Biaxial strain in the (001) plane as a control on the density of Si4GeC3 (P-43m)

This section traces a search for the biaxial strain in the (001) plane at which the density of Si4GeC3 (P-43m) equals 3.72 g/cm³, within 0.01 g/cm³, based on r2SCAN+D3(BJ) calculations performed in VASP 6.6.1. No settings other than -1.6, -0.8, 0, +0.8 and +1.6 % were considered in the runs.

Starting at +1.6 %, the result is 3.58 g/cm³. The current value is too low, and the physics offers a clear guide here: stretching a crystal usually lowers its density. Following this, the search turns to +0.8 %, where the value is 3.61 g/cm³. A linear estimate from the last two results places the target near −2.13 %. We therefore run at −1.6 %, the closest available setting, and obtain 3.73 g/cm³. With the result now inside the tolerance, the search ends. It required three runs in all.